For Al3Ga3SbAs5 (P3m1), the biaxial strain in the (0001) plane is sought at which the strain normal to the plane comes to -0.46 %, with a tolerance of 0.10 %. The runs are PBEsol calculations performed in the unnamed code. Calculations can be carried out only at -2, -1, +1 and +2 %.

The first run, at -1 %, gives 0.52 %. The current value is too high. It is known that a crystal that is stretched in a plane usually gets thinner across it. The search therefore moves to +2 %, which yields -0.98 %. A straight line through the last two runs reaches the target at about +1.0 %. The nearest available setting, +1 %, gives -0.50 %. The result is within the tolerance, so the search is complete after three runs.